Finding the strain along [001] under uniaxial stress that gives PdPtSi2 (Pmc2_1) a chosen transverse strain

For PdPtSi2 (Pmc2_1) we are looking for the strain along [001] under uniaxial stress that gives a transverse strain of 0.70 %, with a tolerance of 0.07 %. The calculations use PET-MAD-S 1.6 in UPET 0.3.1. The settings we can run are -2, -1, +1 and +2 %, and those are the only ones available to us.

The first run is at +1 %, and it gives -0.35 %. Here the physics tells us where to go: a crystal that is stretched in one direction usually shrinks across it. Our value is too low, so we step to -2 % and get 0.70 %. That is within the tolerance, and the search stops after two runs.